This record asks which of 13 crystals that contain titanium has a density of states near the Fermi level of 0.506 states/eV per atom, to within 0.050 states/eV per atom. The density of states near the Fermi level is calculated for one candidate at a time with WC in Elk 10.4.9. Geometry relaxation was done separately with PBEsol, and the resulting structures were used as they stood. Each candidate's mean atomic mass, known in advance, is as follows.

| candidate | structure | mean atomic mass (u) |
|---|---|---|
| Ti2SiGe | Pmma | 49.11 |
| BaTi2Sb2S | P4/mmm | 84.77 |
| TiTa | WC type | 114.41 |
| TiAlCoCu | P4mm | 49.33 |
| TiPt | CsCl type | 121.47 |
| TiNbC2 | P4/mmm | 41.20 |
| TiAlCoRh | P4mm | 59.17 |
| TiCo4Mo | F-43m | 63.26 |
| HfTi2WSi4 | Pm | 71.30 |
| TiW | Cmmm | 115.85 |
| ZrTiC2 | P4/mmm | 40.78 |
| TiIr3 | Cu3Au type | 156.13 |
| TiTaSi2 | R-3m | 71.25 |

Among crystals that contain titanium, a higher mean atomic mass has mostly gone with a higher density of states near the Fermi level in earlier results. The search used this as a guide.

A first calculation for TiIr3 returns 0.679 states/eV per atom.

To bring the value down, a candidate with a lower mean atomic mass is needed. TiPt, whose mean atomic mass is 121.47 u, gives 1.405 states/eV per atom.

The rule of thumb fails for TiPt: its result is further from the target than before. Mean atomic mass therefore cannot be the only factor, and the search continues. As the result exceeds the target, the next candidate has a lower mean atomic mass. TiAlCoCu (49.33 u) yields 0.697 states/eV per atom.

Too high. Moving to a lower mean atomic mass, the search takes ZrTiC2, at 40.78 u, which returns 0.157 states/eV per atom.

Taking the last two results as points on a straight line places the target at a mean atomic mass near 46.31 u. With 49.11 u, Ti2SiGe is the nearest remaining candidate. It gives 0.495 states/eV per atom.

This crystal meets the target within the tolerance, and the search finished after five runs.